### Search over pressure for a set lattice parameter a of YSb (rock salt)

The question is which pressure brings the lattice parameter a of YSb (rock salt) to 6.0114 Å, within 0.0080 Å. Calculations with PBEsol in VASP answer it. Runs are possible only at 0, 2, 4 and 6 GPa.

The first run, at 0 GPa, gives 6.1182 Å. The value so far is too high. It is known that pressure usually shortens the lattice parameters. This points to 2 GPa. The run there gave 6.0591 Å. A straight line through the last two runs reaches the target near 3.6 GPa. The nearest available setting is 4 GPa. It gives 6.0069 Å. This meets the target of 6.0114 Å within the tolerance. The search stops after three runs.